Calculations with MACE-MPA-0 in MACE are used to find out which pressure brings the lattice parameter c of ZnSiN2 (P3m1) to 5.225 Å, to within 0.003 Å. Only a fixed set of settings is available for the runs, namely 0, 3, 6 and 9 GPa.

Starting at 0 GPa, the calculated value is 5.274 Å. Because pressure usually shortens the lattice parameters, and the value at this point is too high, it makes sense to move to 3 GPa. This run gave 5.249 Å. From the last two runs, a straight line would reach the target near 5.9 GPa. Since the nearest available setting is 6 GPa, the next run uses it and gives 5.227 Å. The result is within the tolerance, so the search is complete after three runs.